**Finding the strain along [100] under uniaxial stress that gives Si3Ge5Sn2 (C2) a chosen volume per atom**

This section searches for the strain along [100] under uniaxial stress that brings the volume per atom of Si3Ge5Sn2 (C2) to 23.78 Å³, to within 0.02 Å³, using PBEsol calculations in VASP 6.6.1. For this question the available settings are -3, -2, -1 and 0 %. No other values can be computed.

The first run, at −3 %, gives 23.43 Å³.

Here the value is too low, and stretching a crystal usually gives it more volume. This points to −1 % as the next setting, which yields 23.66 Å³.

A straight line through the last two runs reaches the target at about 0.0 %. The nearest available setting is 0 %, which gives 23.78 Å³.

Since this falls within the tolerance, the search is complete after three runs.